Which of these 9 crystals that contain boron reaches a Debye temperature of 462.4 K within 10.0 K? Running them in turn with PET-OMat-S in UPET 0.3.1. Known from earlier runs: the volume per atom of each candidate. See the table.

\begin{tabular}{lr}
\hline
candidate & volume per atom (Å³) \\
\hline
BaSiBH (P3m1) & 16.3 \\
ScFe3B2 (P6/mmm) & 10.6 \\
Mo3B (Cmcm) & 13.2 \\
Ta2Nb2WB5 (R-3m) & 12.0 \\
ZrNbSiB (R3m) & 15.7 \\
FeReB8 (C2/m) & 7.9 \\
Al3GaB2N6 (P3m1) & 9.3 \\
MnFeB (P4/nbm) & 8.9 \\
CoRuB (Fmmm) & 10.1 \\
\hline
\end{tabular}

For crystals that contain boron, a larger volume per atom mostly goes with a lower Debye temperature. That is from earlier results. We use it to pick the next candidate.

Started with Mo3B. Got 476.0 K. Too high. Next comes ZrNbSiB, whose volume per atom is larger at 15.7 Å³. Its result is 469.2 K. This is the crystal we were looking for. The search ends.